At which strain along [11-20] under uniaxial stress does the mean nearest-neighbour distance of LaMgTl (P-62m) come to 3.0793 Å, within 0.0010 Å? Calculations with PBEsol in VASP 6.6.1 are used to answer this. Results can be obtained for -1.6, -0.8, 0, +0.8 and +1.6 %, and for no setting in between or beyond.

The first run, at +1.6 %, gives 3.1058 Å. The value so far is too high. Since stretching a crystal usually moves its atoms apart, the next setting is 0 %, which gives 3.1034 Å. Continuing in the same direction, the next run is at -1.6 % and yields 3.0787 Å. This meets the target within the tolerance. The search ends after three runs.